### Finding the share of Ge replaced by Sn at which GeC (single layer) reaches a given mean nearest-neighbour distance

Runs with PBE+D3(BJ) in VASP 6.6.1 were made to find the share of Ge replaced by Sn at which GeC (single layer) had a mean nearest-neighbour distance of 1.88 Å, within 0.01 Å. Calculations could be carried out only at 0, 25, 50, 75 and 100 %.

A first calculation was made at 100 %. The result was 2.08 Å. A value that was too high came from the first run, which had used the setting at the end of the range. The search therefore continued with 75 % on the only side left, and this run gave 1.97 Å. Following a straight line through the last two points, the target was expected at about 55 %. The next run, at 50 %, gave 1.93 Å.

From the last two runs, a linear estimate placed the target near 19 %. The nearest available setting, 25 %, gave 1.90 Å. The last two runs, joined by a straight line, pointed to about 8 %. At 0 %, the closest available setting, the result was 1.88 Å. With the result within the tolerance around the target of 1.88 Å, the search was complete after five runs.